Which pressure brings the lattice parameter a of KBiO2 (R-3m) to 3.510 Å, give or take 0.007 Å? The answer comes from PBEsol calculations in CP2K 2026.2. No values are stored for settings other than 0, 5, 10 and 15 GPa.

The search opens with a run at 0 GPa, which gives 3.614 Å. So far the result is too high, and pressure usually shortens the lattice parameters. This points to 10 GPa as the next setting. It gives 3.508 Å. Since this lies within the tolerance of the target, no further runs are needed.